The aim is a volume per atom of 25.1 Å³ for Mg3Sb2 (P-3m1), within 0.2 Å³, by changing the pressure. Each setting was calculated with PBE, using the unnamed plane-wave code. Keep in mind that we can only run the calculations at -2, -1, 0, 1.8, 3, 4.2, 9, 18, 30, 45 and 60 GPa, so the answer has to be one of those settings.

The first run, at 0 GPa, gives 26.6 Å³. The current result is too high, and pressure lowers the volume per atom. Putting those two together, the next setting to try was 3 GPa. It gave 25.0 Å³.

Since this is within the tolerance, the search is finished, with two runs in total. By interpolation between the runs, the setting for exactly 25.1 Å³ is about 2.81 GPa.